### Search for the biaxial strain in the (001) plane at which TaSbO5 (Pm) reaches a target band gap

The target is a band gap of 2.06 eV for TaSbO5 (Pm), with an accepted deviation of 0.03 eV. The required biaxial strain in the (001) plane is found from a series of RPBE calculations in Quantum ESPRESSO 7.5. Relaxed structures from PBEsol served as input for the calculations reported here. Calculations can be performed only at -4.5, -3, -1.5 and 0 %.

The search is started at 0 %, where 1.45 eV is found.

The first run was made at the extreme setting of the range, and the value obtained there was too low. Only settings on one side remain, so -3 % is run next. It gives 2.00 eV.

The direction of the last step was correct, but its size was too small. A further step to -4.5 % gives 2.07 eV.

With this result inside the tolerance, the search is complete after three runs.

Interpolating between the calculated points, the setting for exactly 2.06 eV is estimated to be about -4.29 %.